The minimum direct gap of KMgF3 (cubic perovskite) depends on the biaxial strain in the (110) plane. We seek the setting that gives 7.348 eV, within 0.010 eV, using calculations with PBE in Quantum ESPRESSO 7.5. Only the settings -1, -0.5, 0, +0.5 and +1 % may be used for runs. Intermediate values are not accessible.

A first calculation at 0 % gives a value of 7.283 eV.

The result lies below the target. To learn in which direction to move, we make a second run at -0.5 % and obtain 7.316 eV.

A linear estimate from the last two results places the target near -0.98 %. We therefore run at -1 %, the nearest setting available, and obtain 7.348 eV.

The result is within the tolerance, so the target of 7.348 eV is met and no further runs are needed.

We now collect the runs described above in a single table, keeping the order in which they were made.

```
strain (%)	minimum direct gap (eV)
0	7.283
-0.5	7.316
-1	7.348
```